## The mean nearest-neighbour distance of Al2CoRu (P4/mmm) and the share of Co replaced by Rh needed to reach a given value

The question for Al2CoRu (P4/mmm) is this: at which share of Co replaced by Rh does its mean nearest-neighbour distance come to 2.530 Å, within 0.003 Å? Calculations with PET-OMat-S in UPET will tell us. We should keep in mind that runs are possible only at 0, 33.3, 66.7 and 100 %.

Our first run is made at 33.3 % and returns 2.539 Å. This is too high, and a single run does not tell us which way to move, so we make a second run at 100 %. It gives 2.588 Å. Having gone the wrong way with the last step, we now run at 0 %, on the other side, and obtain 2.531 Å. This meets the target of 2.530 Å within the tolerance, which brings the search to an end.